The aim is to find, among 8 films with (100) faces, one with an ionisation energy of 4.569 eV, within 0.080 eV. Candidates are calculated one by one with BLYP in SIESTA. The crystal structures were relaxed beforehand with PBE. Known values of the band gap, from earlier calculations:

\begin{tabular}{lrrr}
\hline
candidate & crystal structure & film & band gap (eV) \\
\hline
As2Te3(100) & C2/m & 13.9 Å & 0.58 \\
Sc2GeTe3Se(100) & Imm2 & 8.7 Å & 0.52 \\
AlGa2InO6(100) & – & 12 Å, In at the surface & 2.32 \\
TiSiO4(100) & Cmmm & 6.3 Å & 3.07 \\
ScAlGa2O6(100) & – & 12 Å, Sc at the surface & 3.36 \\
Ga2InAsP2(100) & Imm2 & 6.1 Å & 0.60 \\
Si5Ge(100) & I-4m2 & 5.9 Å, H-capped & 1.68 \\
ScSnSe2I(100) & I-4m2 & 9.0 Å & 1.36 \\
\hline
\end{tabular}

Earlier results for films with (100) faces suggest that a larger band gap usually comes with a higher ionisation energy. The search uses this.

For ScAlGa2O6(100), the first candidate, the ionisation energy comes out as 6.271 eV. Too high. Next comes Si5Ge(100), with a smaller band gap of 1.68 eV. Result: 4.605 eV. The result lies within the tolerance, so this is the crystal being sought.